### Finding the biaxial strain in the (0001) plane that gives Sc2Ge2Te5 (P-3m1) a target band gap

This search asks at which biaxial strain in the (0001) plane the band gap of Sc2Ge2Te5 (P-3m1) reaches 0.71 eV, within 0.01 eV. rev-vdW-DF2 calculations in VASP answer it. A run is possible at -1, 0, +1 and +2 %, and at no setting in between or beyond.

A first run at 0 % returns 0.64 eV.
That is too low, and one run does not show which way to go, so a second run follows at +1 %. It gives 0.71 eV.
This lies within the tolerance, so the search stops.